ScIn3O6 (R3): setting the band gap by share of In replaced by Ga

We want to know at what share of In replaced by Ga the band gap of ScIn3O6 (R3) comes to 2.652 eV, give or take 0.050 eV. To find out, we run PBE in Quantum ESPRESSO. Runs can only be done at the following settings: 0, 33.3, 66.7 and 100 %.

The first run, at 0 %, gives 2.056 eV. The first run used the setting at one end of the range, and its result was too low. That leaves only the settings on one side, so the next run uses 66.7 %, which gives 2.620 eV. This is within the tolerance of the target, so the search stops here.